**Screening crystals of space group C2/m for a target formation energy**

Goal: find which of 9 crystals of space group C2/m has a formation energy of -0.431 eV/atom, within 0.060 eV/atom. The formation energy is calculated for one candidate at a time with PBE in SIESTA 5.4.2. Known volume per atom of the candidates, taken from earlier calculations:

| candidate | volume per atom (Å³) |
|---|---|
| NaLiCO3 | 11.3 |
| Sr2InSbN4 | 15.2 |
| Sr2HfRuO6 | 13.2 |
| Sc5In2N7 | 12.0 |
| Ca6MgAu | 34.0 |
| ZrTi2MoGe4 | 18.2 |
| ZrTi2MoC4 | 10.9 |
| ZrTi2MoSi4 | 16.0 |
| Ti5TaC6 | 10.4 |

In crystals of space group C2/m, volume per atom is a useful guide, since earlier results mostly pair a larger volume per atom with a higher formation energy.

1. A first calculation for NaLiCO3 gives -1.754 eV/atom.
2. That is below the target, so the next candidate should have a larger volume per atom: ZrTi2MoGe4, whose volume per atom is 18.2 Å³. It gives -0.304 eV/atom.
3. Following a straight line through the last two results, a volume per atom of about 17.6 Å³ should fit. ZrTi2MoSi4, with 16.0 Å³, is the nearest remaining and gives -0.531 eV/atom.

ZrTi2MoSi4 gave the closest result, -0.531 eV/atom. By the rule guiding the search and the results so far, the wanted crystal needs its volume per atom between 16.0 Å³ and 18.2 Å³. No untried candidate is in that window, so the search stops after three runs.